For ZnS (wurtzite), the pressure is varied until the density reaches 4.167 g/cm³ within 0.020 g/cm³. Each run is a PBE calculation in Quantum ESPRESSO 7.5. No values are stored for settings other than 0, 2.5, 5 and 7.5 GPa.

The first run, at 0 GPa, gives 4.017 g/cm³. So far the result is too low, and pressure raises the density. This points to 5 GPa as the next setting. It gives 4.276 g/cm³.

The last two runs, joined by a straight line, point to about 2.9 GPa. The nearest setting available is 2.5 GPa, and it gives 4.154 g/cm³. That result is close enough to 4.167 g/cm³, and the search stops after three runs.